Among 9 crystals that contain oxygen, one with a density of 5.613 g/cm³, within 0.100 g/cm³, is to be found. Candidates are calculated one by one with PBEsol in VASP 6.6.1.

The following table gives the known mean atomic mass of each candidate.

```
candidate,structure,mean atomic mass (u)
LiNb2O5,Pnma,34
Si3CO8,C2/m,19
Ta2O5,I4/mmm,63
HfTiO4,P-3m1,48
Be4S3O,P-43m,19
LaYNb2O8,C2,45
NaO2,rutile,18
TaNbO5,Amm2,51
Re2WO9,P4/mmm,58
```

We can be guided by a trend seen before in crystals that contain oxygen: those with a higher mean atomic mass mostly have a higher density.

The first candidate is LiNb2O5, and its density comes out as 4.241 g/cm³. Too low. We therefore choose HfTiO4, whose mean atomic mass is higher (48 u), and find 2.994 g/cm³. The value for HfTiO4 is further from the target than before. This shows that the mean atomic mass alone does not fix the result, and the search continues. Since the value is too low, we look for a higher mean atomic mass. Ta2O5, at 63 u, gives 5.551 g/cm³. We have found the crystal we were looking for, which ends the search.